Finding a target band gap for Ca3Mn2O7 (Cmcm) by varying the strain along [001] under uniaxial stress

We want to find the strain along [001] under uniaxial stress at which Ca3Mn2O7 (Cmcm) has a band gap of 0.443 eV, allowing 0.010 eV either way. Each run is a calculation with PBE in VASP. Runs are available at -3.6, -2.4, -1.2 and 0 % and at no other settings.

The first run, at 0 %, gives 0.374 eV.

The value from the first run, made at the end of the range, is too low. The remaining settings all lie on one side, so -2.4 % comes next. It yields 0.503 eV.

A linear estimate from the last two runs points to about -1.3 %. The nearest setting available is -1.2 %, and there the result is 0.438 eV.

This result is close enough to the target, so the search stops after three runs.